The aim is the biaxial strain in the (111) plane at which AgBr (rock salt) has a volume per atom of 24.18 Å³ (tolerance 0.01 Å³). Runs were done with r2SCAN in VASP. There are no runs outside -1, -0.5, 0, +0.5 and +1 %, so intermediate settings cannot be checked.

I began at +1 % and got 24.30 Å³. The value so far is too high. Since stretching a crystal usually gives it more volume, the next setting to try is 0 %, which gives 24.18 Å³. The target was 24.18 Å³, and this result is within the tolerance, which ends the search.